The aim of this experiment is to find the share of Li replaced by K at which LiBr (rock salt) has a lattice parameter a of 6.600 Å, with a tolerance of 0.060 Å. The runs use r2SCAN in VASP. Within this protocol, a run can be made at each of 0, 25, 50, 75 and 100 %, and at no setting outside this list.

The first run, at 25 %, gives 5.900 Å. The value is too low so far. To learn how it responds, the next run is at 75 %, giving 6.426 Å. A straight line through the last two runs reaches the target at about 92 %. The nearest available setting is 100 %, which gives 6.610 Å. The result lies close enough to the target of 6.600 Å, and the search stops after three runs.

Each run mentioned above appears once in the table below, in the order of execution.

```
share replaced (%)  a (Å)
25                  5.900
75                  6.426
100                 6.610
```